# Adjusting the biaxial strain in the (001) plane to reach a set static permittivity in Li2PtH6 (Fm-3m)

To establish the biaxial strain in the (001) plane that gives Li2PtH6 (Fm-3m) a static permittivity of 14.18 (tolerance 0.20), a series of r2SCAN calculations was performed with the unnamed code. Runs are available at 0, +1.2, +2.4 and +3.6 % and at no other settings.

An initial calculation at 0 % returned 12.33. The result at the limiting setting was too low, which left a single direction open for the search. The value obtained with +2.4 % was 14.28.

The search therefore converged at +2.4 %, with 14.28, after two runs. An interpolation between the runs indicates that 14.18 itself would be obtained at roughly +2.28 %.